The target is a minimum direct gap of 2.270 eV for GeS (single layer), with a tolerance of 0.009 eV. The setting varied is the biaxial strain in its plane. Each run uses r2SCAN in VASP. All calculations start from structures that PBE had already relaxed. Calculations could be carried out at -0.75, 0, +0.75 and +1.5 % and at no other settings.

At 0 %, the calculation yields 2.207 eV.

This is too low. One run does not show which direction to go, so a second run is made at +0.75 %. It gives 2.268 eV. The tolerance is met, and the search stops after two runs.